Finding a target band gap among crystals that contain gallium

Our goal is a band gap of 2.694 eV, within 0.100 eV, among 10 crystals that contain gallium. We compute the band gap of one candidate after another with HSE12s in the unnamed plane-wave code.

Below we list the mean atomic mass of the candidates, known beforehand.

```
candidate          mean atomic mass (u)
GaCu7 (Fm-3m)                     64.32
Ga4CN2O (I-42m)                   41.86
BaGa3Pt (I4mm)                   108.32
GaCuTe2 (I-42d)                   97.12
Al4GaIr5 (P4/mmm)                113.88
Ga2Cu2TeS3 (C2)                   61.29
Ga2Cu2Te3S (C2)                   85.17
MgGa3Pt (I4mm)                    85.71
AlGaAg2O4 (R-3m)                  47.06
BaGa2 (P6/mmm)                    92.26
```

Earlier results for crystals that contain gallium show that those with a higher mean atomic mass mostly have a smaller band gap. We use this to guide the choice. First we calculate Ga2Cu2Te3S, which gives a band gap of 1.653 eV. We need a higher value, so we choose Ga2Cu2TeS3, with a lower mean atomic mass of 61.29 u. Its result is 2.076 eV. Since the value lies below the target, we move to a lower mean atomic mass and take AlGaAg2O4, at 47.06 u. It yields 2.686 eV. This crystal meets the requirement, and we end the search.